My aim is a crystal among 13 crystals of space group Cm with a Young's modulus of 81.89 GPa, give or take 1.00 GPa. I run Stillinger-Weber calculations in LAMMPS 22 Jul 2025 for one candidate after another. Earlier calculations already provide the mean nearest-neighbour distance of each candidate. I list these values here.

```
candidate      mean nearest-neighbour distance (Å)
Cd5SeS4                                       2.53
Cd5HgTe5S                                     2.71
CdHg4Te4S                                     2.69
Cd6Te5Se                                      2.74
Hg4TeSe2S                                     2.61
Cd3Hg3Te5Se                                   2.75
Zn2Cd2HgSe3S2                                 2.47
Hg10TeSe8S                                    2.62
Zn5Te4Se                                      2.57
ZnCd4Te5                                      2.74
Hg3SeS2                                       2.55
Hg6TeSe2S3                                    2.57
Zn6Te5S                                       2.54
```

Among crystals of space group Cm, earlier results show that a larger mean nearest-neighbour distance mostly goes with a lower Young's modulus. I let this guide which candidate to try. The first candidate is Hg6TeSe2S3, with a Young's modulus of 53.03 GPa. Since the result is too low, I moved to Zn2Cd2HgSe3S2, whose mean nearest-neighbour distance is smaller at 2.47 Å. The result is 81.58 GPa. I therefore ended the search here, since this is the crystal I set out to find.